Calculations with PBEsol in Quantum ESPRESSO are used to find the pressure at which the lattice parameter c of AlGaIn2P4 (R3m) matches 39.037 Å, with a tolerance of 0.020 Å. Runs were possible at 0, 1, 2 and 3 GPa only, and the discussion below is confined to these settings.

Beginning at 0 GPa, the first run returns 39.346 Å.

At 1 GPa, the calculation gives 39.183 Å. This setting was selected because the preceding value was too high and because pressure usually shortens the lattice parameters.

A linear estimate based on the last two runs places the target near 1.9 GPa. The closest setting that can be used is 2 GPa, and there the result is 39.029 Å.

This is sufficiently close to the target value of 39.037 Å, and the search ends here.